### Matching a required transverse speed of sound within crystals that contain lithium

I am looking for a crystal among 10 crystals that contain lithium whose transverse speed of sound is 2.00 km/s, give or take 0.07 km/s. Each candidate is calculated separately with PBEsol in the unnamed plane-wave code.

The mean atomic mass is already known for every candidate and is listed below.

\begin{tabular}{lr}
\hline
candidate & mean atomic mass (u) \\
\hline
BaSrLi2Bi2 (P-3m1) & 109 \\
LiNi8 (I4/mmm) & 53 \\
LiAlCo4Se8 (F-43m) & 64 \\
LiPt5 (P6/mmm) & 164 \\
LiIn2CuTe4 (I-4) & 101 \\
LiHf2 (I4/mmm) & 121 \\
Li2PtO2 (Immm) & 48 \\
SrLi2CdSb2 (Pmc2\_1) & 76 \\
LiTa2Mo (Heusler) & 116 \\
LiPTeO6 (Imma) & 29 \\
\hline
\end{tabular}

Earlier results for crystals that contain lithium show that those with a higher mean atomic mass mostly have a lower transverse speed of sound. This relation guides the choice among the candidates.

The first candidate is LiTa2Mo, with a transverse speed of sound of 1.84 km/s.

That is too low, so the next candidate should have a lower mean atomic mass. I chose BaSrLi2Bi2, whose mean atomic mass is 109 u. It gives 1.99 km/s.

This is the crystal I was looking for, so the search ends here.